Task: find the biaxial strain in the (0001) plane at which the density of Ta2W2MoN5 (P3m1) reaches 14.16 g/cm³, within 0.03 g/cm³. Calculations with PET-MAD-S 1.6 in UPET. Runs are available only at 0, +0.8, +1.6 and +2.4 %.

Run 1, at 0 %: 14.32 g/cm³. Because stretching a crystal usually lowers its density, a value that is too high calls for a step toward +0.8 %. Run at +0.8 %: 14.15 g/cm³. That meets the tolerance. No further runs needed. By interpolation, 14.16 g/cm³ falls at roughly +0.753 %.